Setting the volume per atom of WMoO4 (Cm) by pressure

The goal is the pressure at which WMoO4 (Cm) has a volume per atom of 11.18 Å³, to within 0.03 Å³. Each run uses PET-OMat-S+D3(BJ) in UPET. Runs are possible only at 0, 1.5, 3 and 4.5 GPa.

The first run, at 0 GPa, gives 11.64 Å³. So far the result is too high. We know that pressure lowers the volume per atom. That points to 1.5 GPa, which gives 11.38 Å³. The linear estimate from the last two runs is about 2.7 GPa. We take 3 GPa, the nearest available, and obtain 11.20 Å³. The target is 11.18 Å³, and this result lies within the tolerance. We stop here.

The table lists all runs in the order they were made.

```json
[
  {"pressure (GPa)": 0, "volume per atom (Å³)": 11.64},
  {"pressure (GPa)": 1.5, "volume per atom (Å³)": 11.38},
  {"pressure (GPa)": 3, "volume per atom (Å³)": 11.20}
]
```